**Control of the electron affinity of HfO2 (P4_2/nmc) through the thickness of a film with (101) faces**

Calculations with the unnamed plane-wave code at the r2SCAN+D3(BJ)-ATM level were used to find the thickness of a film with (101) faces for which the electron affinity of HfO2 (P4_2/nmc) lies within 0.002 eV of 2.264 eV. I could run the calculations only at the following settings: 5.8, 8.8, 11.7 and 14.6 Å.

I began at 8.8 Å, which gave 2.248 eV. Too low a value and no indication of direction led to a second run, at 11.7 Å, which yielded 2.264 eV. This falls within the tolerance, and the search was complete.